### How we set the volume per atom of MnFeCo3Ni3 (R-3m) by changing the biaxial strain in the (0001) plane

We used VASP with PBEsol to work out which biaxial strain in the (0001) plane gave MnFeCo3Ni3 (R-3m) a volume per atom of 10.46 Å³, allowing 0.02 Å³ either way. Only the settings -0.8, 0, +0.8 and +1.6 % are admissible for the calculations.

Our first try was at +0.8 %, which came out at 10.73 Å³. At this point the value was too high. We knew that stretching a crystal usually gives it more volume, so we moved to 0 %, which gave 10.60 Å³.

Joining the last two results with a straight line pointed to about −0.86 % for the target. The run at −0.8 %, the nearest available setting, gave 10.46 Å³. This was close enough to 10.46 Å³, so no further runs were needed.